At what biaxial strain in the (0001) plane does the volume per atom of ZrO (P-62m) reach 13.788 Å³, within 0.020 Å³? We answer this with calculations using BLYP in SIESTA. Only the following settings are available for runs: 0, +0.5, +1 and +1.5 %.

At 0 %, the starting point, the result is 13.592 Å³. Because stretching a crystal usually gives it more volume, a result that is too low points toward +1 %. Running at +1 %, we obtain 13.750 Å³. The last step went the right way but not far enough, so we go further, to +1.5 %. This gives 13.828 Å³. We are left with two neighbouring settings, +1 % and +1.5 %, whose results bracket the target of 13.788 Å³ without either falling within the tolerance. The closer result belongs to +1 %: 13.750 Å³. A straight line through both results meets the target at about +1.24 %.